Here the aim is to adjust the pressure until the Drude plasma energy of ZrH2 (I4/mmm) comes within 0.020 eV of 4.132 eV. Each run is a calculation with PBEsol in the unnamed code. It should be kept in mind that runs are possible at 0, 4, 8 and 16 GPa and at no other settings.

Our starting point is 0 GPa, which gives 3.760 eV. With the first run at an end of the range and its result too low, the remaining candidates lie on one side. 8 GPa is run next and gives 3.926 eV. A straight line through the last two results reaches the target at about 17.9 GPa. The nearest available setting is 16 GPa, which gives 4.131 eV. The result meets the target of 4.132 eV within the tolerance, and no further runs are needed.